# Which strain along [100] under uniaxial stress sets the uniaxial stress of MoO3 (P2_1/m) to a given value

Question: at what strain along [100] under uniaxial stress does the uniaxial stress of MoO3 (P2_1/m) reach -2.3 GPa, within 0.5 GPa? I answered this with r2SCAN+rVV10 calculations in VASP. The setting can only take the values -3, -1.5, +1.5 and +3 %.

First run, at -3 %: -5.8 GPa. The last value is too low, and more stretching needs more tensile stress. The next setting is therefore +1.5 %, with a result of 2.1 GPa.

The last two runs, joined by a straight line, reach the target at roughly -1.0 %. At -1.5 %, the nearest possible setting, the result is -2.6 GPa. This is on target: -2.6 GPa at -1.5 %. Total: three runs.